# Target Fermi velocity of CoSe (P4/nmm) reached through the biaxial strain in the (001) plane

Calculations with TPSS in VASP 6.6.1 are used to find the biaxial strain in the (001) plane at which CoSe (P4/nmm) has a Fermi velocity of 2.586 ×10⁵ m/s, to within 0.030 ×10⁵ m/s. The crystal structures had been relaxed beforehand with PBE+D3(BJ). Calculations are available for -2, -1, 0, +1 and +2 % only.

Starting at 0 %, a value of 2.415 ×10⁵ m/s is obtained. As the result is too low and its dependence on the setting is not yet known, -2 % is tried as a second point. It yields 2.726 ×10⁵ m/s.

A straight line through the last two runs reaches the target at about -1.1 %. The nearest available setting, -1 %, gives 2.582 ×10⁵ m/s. The target of 2.586 ×10⁵ m/s is met within the tolerance, and the search is stopped.